Among 14 crystals of three elements, one with an effective hole mass within 0.090 mₑ of 2.227 mₑ is sought. Calculations are performed with TPSS in Quantum ESPRESSO 7.5 for a single candidate at a time. The geometries were taken from an earlier relaxation with PBEsol.

The table below lists the band gap of the candidates, taken from earlier calculations.

| candidate | structure | band gap (eV) |
|---|---|---|
| Al5BN6 | R3 | 4.50 |
| Na3BrCl2 | P-3m1 | 4.65 |
| ZrSiC2 | P6_3mc | 0.83 |
| Li2P2C | I4/mmm | 1.01 |
| CaHF | half-Heusler | 5.20 |
| MgHF | half-Heusler | 4.83 |
| Li2CN2 | I4/mmm | 4.23 |
| Rb3KH4 | Pm-3m | 3.05 |
| HfSiC2 | Cm | 0.80 |
| ZrPCl | P-4m2 | 0.56 |
| ScAl3N4 | P3m1 | 3.14 |
| Cs2IBr | P4/mmm | 4.36 |
| SrHF | half-Heusler | 5.13 |
| YPO4 | I4_1/amd | 6.39 |

In earlier results for crystals of three elements, the crystals with a larger band gap mostly also have a larger effective hole mass. The search makes use of this.

The first candidate is YPO4, with a calculated effective hole mass of 2.843 mₑ. The value is above the target. A smaller band gap is therefore sought, and CaHF (5.20 eV) is calculated next, giving 2.234 mₑ. This crystal therefore meets the target of 2.227 mₑ, and the search concludes after two runs.